We want to find the pressure at which ZrHf7C8 (C2/m) has a density of 12.007 g/cm³, give or take 0.020 g/cm³. The runs use PBE in GPAW. The settings available for a run are 0, 2.5, 5 and 10 GPa, and nothing in between.

Our first setting is 0 GPa, which gives 11.758 g/cm³. So far the value is too low, and pressure raises the density. That points to 5 GPa as the next setting, and it gives 11.997 g/cm³. That is close enough to 12.007 g/cm³, and the search ends after two runs.